This search covers 12 crystals with the half-Heusler structure that contain antimony. The goal is a longitudinal speed of sound of 4.639 km/s within 0.060 km/s, and candidates are calculated one after another using PBEsol in Quantum ESPRESSO.

The table below lists the mean nearest-neighbour distance of each candidate, taken from earlier calculations.

\begin{tabular}{lr}
\hline
candidate & mean nearest-neighbour distance (Å) \\
\hline
ZrCoSb & 2.6091 \\
TiCoSb & 2.5187 \\
NaSrSb & 3.2742 \\
VFeSb & 2.4771 \\
NbCoSb & 2.5553 \\
YNiSb & 2.7150 \\
TiIrSb & 2.6439 \\
ZrIrSb & 2.7236 \\
YPtSb & 2.8254 \\
ScPtSb & 2.7308 \\
MgNiSb & 2.6026 \\
NbRuSb & 2.6513 \\
\hline
\end{tabular}

In earlier results for crystals with the half-Heusler structure that contain antimony, candidates with a larger mean nearest-neighbour distance mostly showed a lower longitudinal speed of sound. That trend guides the selection here. Starting with ZrCoSb, we obtain 5.670 km/s. Too high. We move to a crystal with a larger mean nearest-neighbour distance, namely YPtSb (2.8254 Å), which gives 4.336 km/s. A straight line through the last two results suggests a mean nearest-neighbour distance near 2.7763 Å. ScPtSb, at 2.7308 Å, is the nearest remaining candidate and yields 4.627 km/s. This crystal meets the target of 4.639 km/s within the tolerance, so it is the one we were looking for, found after three runs.